The question was which of these 16 crystals that contain copper has a Young's modulus of 34 GPa, give or take 5 GPa. I ran the candidates one by one with PBEsol in VASP. Earlier calculations give the volume per atom for each candidate:

| candidate | structure | volume per atom (Å³) |
|---|---|---|
| HfCu | CsCl type | 16.25 |
| InCuSe2 | P3m1 | 24.09 |
| ScGa2Cu3O6 | C2/m | 11.50 |
| AlCu2Ag2 | I4mm | 14.13 |
| Cu2HgSiTe3S | Cm | 25.04 |
| Cu2Ag2TeSe | P4mm | 18.09 |
| ZrCu | CsCl type | 16.79 |
| GaCuSeS | Cc | 19.83 |
| In2CuAgTe4 | I-4 | 31.26 |
| Zn3CuS4 | P-43m | 18.63 |
| ScCuS2 | I-42d | 20.30 |
| AlNiCuIr | Pmmm | 12.26 |
| SrLaCu4Si4 | Cmmm | 16.73 |
| Cu4I3Cl | P-43m | 24.27 |
| YCu2Pb | Heusler | 18.44 |
| BaCu2O2 | I4_1/amd | 16.30 |

Earlier results for crystals that contain copper show that those with a larger volume per atom mostly have a lower Young's modulus. I used that to pick the next candidate.

1. ZrCu came first, with a result of 81 GPa.
2. The result was above the target. So I went to a larger volume per atom and chose ScCuS2 (20.30 Å³). That gave 33 GPa.

This one fits, so I stopped here.